This search looks for the strain along [010] under uniaxial stress at which the volume per atom of Ni3Sn4 (C2/m) hits 17.647 Å³ to within 0.006 Å³, using PET-MAD-S 1.6 as implemented in UPET. Runs are possible only at -1, -0.5, 0, +0.5 and +1 %.

At 0 % the result is 17.706 Å³. Our last value was too high, and since stretching a crystal usually gives it more volume, we know where to look next. The run at −1 % gives 17.644 Å³.

That meets the target of 17.647 Å³ within the tolerance, so no further runs are needed. Interpolation between our runs puts the exact value of 17.647 Å³ at roughly −0.952 %.